### Finding the biaxial strain in the (001) plane that gives TiNiSn (half-Heusler) its target density

The question for TiNiSn (half-Heusler) is at which biaxial strain in the (001) plane its density reaches 7.28 g/cm³, within 0.01 g/cm³. We answer it with SevenNet-0+D3(BJ) calculations in SevenNet. The choice is restricted to the settings we can actually run, which are 0, +0.75, +1.5 and +2.25 %.

Our first run is at 0 %. It comes out at 7.39 g/cm³. So far the result is too high. We know that stretching a crystal usually lowers its density, so that points to +0.75 % as the next setting. It gives 7.34 g/cm³. A straight line through the last two runs reaches the target at about +1.65 %. The nearest available setting is +1.5 %, which gives 7.28 g/cm³. That is inside the tolerance, so the search stops here after three runs.